PBE calculations in VASP are used to find the biaxial strain in the (0001) plane at which the volume per atom of GdH3O3 (P6_3/m) equals 9.099 Å³ to within 0.010 Å³. Runs are available at -1, -0.5, 0, +0.5 and +1 % and at no other settings.

The first run, at 0 %, gives 9.219 Å³. The value obtained so far is too high. Since stretching a crystal usually gives it more volume, the next run uses −0.5 %, which gives 9.158 Å³. From the last two results, a linear estimate places the target at roughly −0.98 %. The run at −1 %, the nearest available setting, yields 9.100 Å³. This is within the tolerance, so the search is complete.